Finding the right biaxial strain in the (001) plane for a chosen density in Be2C (antifluorite)

We want the biaxial strain in the (001) plane at which Be2C (antifluorite) has a density of 2.314 g/cm³, to within 0.010 g/cm³, and we find it with PET-OMat-S calculations in UPET. The choice is limited to the settings that can actually be calculated, namely -3, -1.5, 0, +1.5 and +3 %.

The first run, at 0 %, gives 2.453 g/cm³. The value so far is too high. Since stretching a crystal usually lowers its density, the next setting to try is +3 %, which gives 2.317 g/cm³. That is close enough, and the search ends.